The aim here is a density of 4.205 g/cm³ for K2WCl6 (Fm-3m), accurate to 0.050 g/cm³, and the setting to vary is the share of Cl replaced by Br. All runs use PBE in GPAW 26.7.0. The calculations are limited to a fixed set of settings, namely 0, 16.7, 50, 83.3 and 100 %, and no values in between are available.

Starting at 83.3 %, we find 4.044 g/cm³. That is too low, and from one run we cannot tell which way to go. So we try 50 % as well, which gives 3.726 g/cm³.

The last step went the wrong way, so we try 100 %, on the other side. This gives 4.201 g/cm³. The result is close enough to the target of 4.205 g/cm³, and no further runs are needed.